This record follows a search for the pressure that brings the maximum atomic spin moment of Fe3Ni (Fm-3m) to 2.57 μB, within 0.01 μB. All runs used PBEsol in VASP 6.6.1. Keep in mind that runs exist for 0, 3, 6, 9 and 12 GPa only.

The first run, at 0 GPa, gives 2.63 μB.

The first run was made at an extreme setting, and the result was above the target. Only one side of the range is left to try. With 3 GPa the value is 2.61 μB.

A straight line through the two latest points meets the target at roughly 9.0 GPa, so the next run is at the nearest available setting, 9 GPa. It yields 2.57 μB.

The result lies within the tolerance, and no further runs are needed.

The table below lists every run described above, in the order in which it was made.

| pressure (GPa) | max. spin moment of an atom (μB) |
|---|---|
| 0 | 2.63 |
| 3 | 2.61 |
| 9 | 2.57 |